Suppose we want the volume per atom of Zn5HgSe2S4 (Cm) to be 21.404 Å³, within 0.100 Å³. At which share of Zn replaced by Mg does this happen? We find out through calculations with PET-OMAD-S, run in UPET. Only 0, 20, 60, 80 and 100 % are available as settings for the runs, and any answer must be chosen from among them.

The first run is made at 60 % and gives a value of 22.865 Å³. That lies above the target, and one run alone cannot tell us the direction. A second run at 0 % gives 21.124 Å³. The target is bracketed by the runs at 0 % and 60 %. A run at 20 %, between them, gives 21.706 Å³. Since 0 % and 20 % are neighbours and the target 21.404 Å³ lies between their results, there is nothing left to try, and neither result is close enough. The best we can offer is 0 %, with 21.124 Å³. A straight line through the two results reaches the target at roughly 10 %.